Selecting from crystals that contain indium by density

Task: find which of 12 crystals that contain indium had a density of 11.933 g/cm³, within 0.300 g/cm³. The density was calculated with r2SCAN+SOC in the unnamed plane-wave code, one candidate at a time.

Before the runs, the mean atomic mass of all candidates was available, as follows.

```
candidate       structure  mean atomic mass (u)
Zn3In3As2PTe3          Cm                 92.02
Al2InAs2P            P3m1                 58.27
Ga3InBAs5             R3m                 70.94
InAu2Bi             P-6m2                179.44
InCu6Sn             P-6m2                 76.85
In3AgAs2Se2         P-4m2                 95.01
In2TeS2                Cc                 84.27
Cs2YInBr6           Fm-3m                 94.90
La3In          Cu3Au type                132.89
InCuTe2              R-3m                108.39
In4PN3              P-43m                 66.53
AgInTe2              R-3m                119.47
```

The next candidate was chosen using earlier results for crystals that contain indium, in which a higher mean atomic mass mostly came with a higher density.

A first calculation on Zn3In3As2PTe3 gave a density of 5.442 g/cm³. Since the value was too low, the next candidate needed a higher mean atomic mass. InAu2Bi, at 179.44 u, was run and gave 12.400 g/cm³. To bring the value down toward the target, a lower mean atomic mass was tried: La3In, at 132.89 u, which gave 6.751 g/cm³. The search ended without a match. The results so far and the rule guiding the search indicated that the wanted crystal should have a mean atomic mass between 132.89 u and 179.44 u, but none of the untried candidates fell in that range. The closest result was that of InAu2Bi, at 12.400 g/cm³.